Which of 10 crystals that contain lead has a maximum zone-centre phonon frequency without LO shift of 173 cm⁻¹, within 10 cm⁻¹? To find out, the maximum zone-centre phonon frequency without LO shift is calculated with PBE+D3(BJ) in CP2K 2026.2, one candidate at a time. Each candidate comes with a known mean atomic mass, collected in the table below.

| candidate | mean atomic mass (u) |
|---|---|
| InPb2 (I4/mmm) | 176.4 |
| LaPb3 (Cu3Au type) | 190.1 |
| ZnPbO2 (P4/nmm) | 76.1 |
| CsPbBr3 (cubic perovskite) | 116.0 |
| Li2GePbTe4 (I-4) | 100.5 |
| ZnPb3S4 (R-3m) | 101.9 |
| GePb2C (P-4m2) | 124.8 |
| RbPbIBr2 (P4/mmm) | 115.9 |
| ZnPbTe2 (P-4m2) | 131.9 |
| Ag2SnPbSe4 (I-4) | 107.2 |

Past results for crystals that contain lead suggest that a higher mean atomic mass mostly comes with a lower maximum zone-centre phonon frequency without LO shift. The search leans on that tendency when picking candidates.

First in line is InPb2, with a calculated maximum zone-centre phonon frequency without LO shift of 83 cm⁻¹. The value lies below the target. A lower mean atomic mass is needed, and GePb2C, with 124.8 u, gives 413 cm⁻¹. The value lies above the target. A higher mean atomic mass is needed, and ZnPbTe2, with 131.9 u, gives 162 cm⁻¹. After three runs, the search ends without a match. Judging by the results gathered so far and the rule that steered the search, the crystal we are looking for should have its mean atomic mass somewhere between 124.8 u and 131.9 u, yet none of the candidates still untried falls in that window. The nearest result came from ZnPbTe2, at 162 cm⁻¹.